# The share of Ta replaced by Hf at which Ta4WC5 (Immm) reaches a set volume per atom

The target is a volume per atom of 11.182 Å³ for Ta4WC5 (Immm), with a tolerance of 0.050 Å³. The setting varied is the share of Ta replaced by Hf. Each run uses PET-MAD-S 1.6 in UPET 0.3.1. Calculations are available only at 0, 25, 50, 75 and 100 %.

A first calculation at 75 % yields 11.625 Å³. This value is too high. One run does not show which way to go. A second run is therefore made at 100 %. It gives 11.922 Å³. The value moved away from the target. So the search turns to 50 %, on the other side. The value there is 11.375 Å³. A linear estimate gives about 32 %. The run is made at 25 %, as close as the settings allow. The result is 11.158 Å³. The result matches the target of 11.182 Å³ within the tolerance. No further run is needed.